The aim was to find the pressure at which the density of LiZr2BiSe6 (Pmm2) reached 5.43 g/cm³, within 0.01 g/cm³. This was answered with LDA calculations in SIESTA 5.4.2. No runs were possible between or beyond the listed settings, which were 0, 0.5, 1, 1.5 and 2 GPa.

The first run, at 0 GPa, gave 5.23 g/cm³. With the value so far too low, the search moved to the side indicated by the physics, because pressure raises the density. The run at 1 GPa gave 5.33 g/cm³.

A linear estimate from the last two runs put the target at about 2.00 GPa. The run was made at 2 GPa, the nearest available, and gave 5.43 g/cm³. This was within the tolerance, and the search ended after three runs.